To find which of 8 sheets that contain tellurium reaches a density of states near the Fermi level of 0.888 states/eV per atom within 0.010 states/eV per atom, the density of states near the Fermi level is calculated for one candidate after another with RPBE in VASP.

Previously calculated mean nearest-neighbour distance for each candidate:

```
candidate,mean nearest-neighbour distance (Å)
ReTeSe,2.6049
ReTe2,2.7192
NbSnTe4,2.8651
ReTeS,2.5240
NbTeS,2.6141
SnTeS,2.8519
SnTeSe,2.9238
Nb2TeS3,2.5502
```

Earlier results for sheets that contain tellurium show that those with a larger mean nearest-neighbour distance mostly have a lower density of states near the Fermi level. This guides the choice.

1. The first candidate is ReTeSe, with a calculated density of states near the Fermi level of 0.719 states/eV per atom.
2. Too low. The next choice is ReTeS, whose mean nearest-neighbour distance is smaller at 2.5240 Å. It yields 0.928 states/eV per atom.
3. Linear estimate: mean nearest-neighbour distance about 2.5395 Å. Nearest remaining candidate: Nb2TeS3, at 2.5502 Å. Result: 0.883 states/eV per atom.

This crystal meets the criterion, so no further candidates are checked.